The Debye temperature of crystals of three elements and the choice of a crystal

Here the search runs over 8 crystals of three elements. The aim is a Debye temperature of 282 K, within 10 K, and each candidate is calculated separately with MACE-MPA-0 in MACE 0.3.16. The table below lists the mean nearest-neighbour distance of each candidate, as known from earlier calculations.

```json
[
  {"candidate": "FeCoB2", "structure": "Cc", "mean nearest-neighbour distance (Å)": 1.955},
  {"candidate": "Bi2TeO6", "structure": "R-3", "mean nearest-neighbour distance (Å)": 2.049},
  {"candidate": "Ru2SiGe", "structure": "P2_1", "mean nearest-neighbour distance (Å)": 2.431},
  {"candidate": "CuAuSn2", "structure": "P-3m1", "mean nearest-neighbour distance (Å)": 2.708},
  {"candidate": "FeTeS", "structure": "P2_1/c", "mean nearest-neighbour distance (Å)": 2.368},
  {"candidate": "Mg3Se2S", "structure": "I-4m2", "mean nearest-neighbour distance (Å)": 2.544},
  {"candidate": "TiFeO3", "structure": "R32", "mean nearest-neighbour distance (Å)": 2.007},
  {"candidate": "Na4RuO4", "structure": "I4/m", "mean nearest-neighbour distance (Å)": 2.088}
]
```

In earlier results for crystals of three elements, the crystals whose mean nearest-neighbour distance is larger mostly have a Debye temperature that is lower. This trend guides the choice.

The first candidate is Na4RuO4, whose Debye temperature comes out as 372 K. This is too high, so the next candidate should have a larger mean nearest-neighbour distance: FeTeS, with a mean nearest-neighbour distance of 2.368 Å. It gives 366 K. Too high. Following the rule of thumb, we choose Mg3Se2S, whose mean nearest-neighbour distance of 2.544 Å is larger, and find 288 K. This crystal satisfies the search, which ends here after three runs.